Runs with PET-MAD-S 1.6 in UPET 0.3.1 determine at which biaxial strain in the (100) plane the density of Cs2CdPbBr6 (P4/mmm) comes to 4.8 g/cm³, within 0.1 g/cm³. Calculations can be run at -1.5, 0, +1.5 and +3 % only.

First run at 0 %: 4.6 g/cm³.

So far the result is too low, and because stretching a crystal usually lowers its density, the search moves to -1.5 %: 4.8 g/cm³.

This is within the tolerance. The search is complete after two runs.